**Adjustment of strain along [110] under uniaxial stress to reach a prescribed transverse strain for LiAl (Fd-3m)**

For LiAl (Fd-3m), the strain along [110] under uniaxial stress giving a transverse strain of 0.368 % within 0.040 % is located with LDA calculations in SIESTA. Only -2, -1, +1 and +2 % are supported as settings for new runs.

The first run, at -1 %, gives 0.198 %. It is known that a crystal that is stretched in one direction usually shrinks across it. With the current value too low, -2 % was therefore chosen next, and 0.380 % was obtained. With this, 0.368 % is matched within the tolerance after two runs, and the search is closed. An exact 0.368 % would correspond to about -1.93 %, as interpolated between the runs.